**Screening crystals that contain tin for a chosen maximum zone-centre phonon frequency without LO shift**

Which of 12 crystals that contain tin has a maximum zone-centre phonon frequency without LO shift of 131 cm⁻¹, within 20 cm⁻¹? I calculated the maximum zone-centre phonon frequency without LO shift with PET-OMAD-S in UPET 0.3.1, one candidate at a time.

I already had the mean atomic mass for each candidate, as given below.

```
candidate          mean atomic mass (u)
Si9Sn (Imm2)                      37.15
Si4Ge3SnC2 (Cm)                   47.30
HfSnS4 (P2_1)                     70.91
InAuSn2 (P4mm)                   137.30
Sn2NCl (R-3m)                     71.72
Si7Ge3Sn4 (R3m)                   63.52
WSiSn (Cm)                       110.21
Mg2SiSnN4 (I-4)                   31.43
Sn3Te2Se (P-3m1)                 115.05
Ge4SnTe2Se3 (R3m)                 90.13
GeSnTeSe (R3m)                    99.48
Si2SnC3 (P3m1)                    35.15
```

For crystals that contain tin, earlier results indicate that a higher mean atomic mass mostly goes with a smaller value of maximum zone-centre phonon frequency without LO shift, and I chose the candidates with this in mind.

My first calculation was for Sn2NCl. The result is 198 cm⁻¹. The result lies above the target, so the next candidate was Ge4SnTe2Se3, with a higher mean atomic mass of 90.13 u. Its result is 189 cm⁻¹. That is too high, so I turned next to a crystal with a higher mean atomic mass: GeSnTeSe, whose mean atomic mass is 99.48 u. It gives 162 cm⁻¹. A straight line through the last two results puts the target at a mean atomic mass of about 110.22 u. Of the remaining candidates, WSiSn comes nearest, at 110.21 u. It gives 383 cm⁻¹. Against the rule of thumb, WSiSn took the result further from the target. The mean atomic mass alone does not decide the outcome, and the search goes on. Since the result is too high, the next candidate has a higher mean atomic mass. I chose InAuSn2 (137.30 u), which gives 112 cm⁻¹. So this is the crystal that the search was meant to find, reached after five runs.